Searching crystals of space group I-4m2 for a given volume per atom

Calculations with PET-OMat-S, run in UPET, are made one candidate at a time to find which of 11 crystals of space group I-4m2 reaches a volume per atom of 13.6 Å³, within 0.8 Å³.

Each candidate is listed here with its mean atomic mass, which needs no new calculation.

| candidate | mean atomic mass (u) |
|---|---|
| FeCoB2 | 34.10 |
| Zn2CdTe3 | 104.33 |
| VWCN | 65.20 |
| BeCd2Te2Se | 94.67 |
| RbFeNiAs2 | 69.97 |
| NbAl2Ru | 61.98 |
| Ga3Sb2As | 87.94 |
| Al3SbP2 | 44.11 |
| TiCu2Ag | 70.71 |
| Zn3Cd2O5 | 50.10 |
| VFeNiSi | 48.39 |

Within crystals of space group I-4m2, those with a higher mean atomic mass have mostly shown a larger volume per atom in earlier results, and this guides the search. For BeCd2Te2Se, the first candidate, the calculated volume per atom is 29.3 Å³. Too high. A lower mean atomic mass should help, so Zn3Cd2O5 (50.10 u) comes next and yields 14.1 Å³. That matches the target of 13.6 Å³, so this is the crystal that was sought.